The question here is the biaxial strain in the (001) plane at which Si7Sn (Pm) attains an in-plane stress of -2.0 GPa, within 0.2 GPa, and it is answered by calculations with PBEsol in VASP 6.6.1. Runs could be performed at -1, -0.5, +0.5 and +1 % and at no other settings.

A first calculation at +0.5 % gives 0.8 GPa. Here the value was too high, and more stretching needs more tensile stress. The next setting chosen on that basis was -1 %, giving -1.9 GPa. The result falls within the tolerance, which concluded the search.